Using UPET with PET-MAD-S 1.6, we change the biaxial strain in the (010) plane for HfMo2N3 (C2/m) until its density lies within 0.02 g/cm³ of 10.71 g/cm³. The available settings are 0, +0.8, +1.6 and +2.4 %, and no others.

Starting point: +2.4 %, giving 10.40 g/cm³. So far the result is too low, and stretching a crystal usually lowers its density. The search therefore moves to +1.6 % and obtains 10.50 g/cm³. The linear estimate from the last two runs is about -0.08 %, so the next run is at 0 %, the closest available setting: 10.71 g/cm³. That meets the target 10.71 g/cm³ within the tolerance. Search complete after three runs.